Using r2SCAN in VASP, I searched for the share of As replaced by Sb at which MgGeAs2 (I-42d) has a formation energy of -0.1863 eV/atom, within 0.0100 eV/atom. As for the grid, it covers 0, 25, 50, 75 and 100 % and nothing in between, since no other settings could be run.

Starting at 50 %, the result is -0.2255 eV/atom. To see which way to go from a value that is too low, a second run at 75 % is needed. It gives -0.1821 eV/atom. Close enough: the result is within tolerance, and two runs were needed in total. Between the runs, an interpolation puts exactly -0.1863 eV/atom at roughly 72.6 %.